## Finding the biaxial strain in the (001) plane that gives AlGaSbAs (Pmm2) the wanted volume per atom

The question addressed here is at which biaxial strain in the (001) plane the volume per atom of AlGaSbAs (Pmm2) reaches 25.568 Å³, within 0.030 Å³, and calculations with VASP 6.6.1 at the PBEsol level are used to answer it. Only the settings -2.4, -1.6, -0.8 and 0 % are accessible to the calculations, which restricts the comparison to these points.

The search begins at 0 %, where the result is 25.792 Å³. The result so far was too high, and since stretching a crystal usually gives it more volume, the next run used -1.6 %, which gave 25.351 Å³. Drawing a straight line through the last two points suggests roughly -0.81 %, so the run is made at the nearest setting, -0.8 %, which yields 25.574 Å³. This lies within the tolerance, and the search ended there.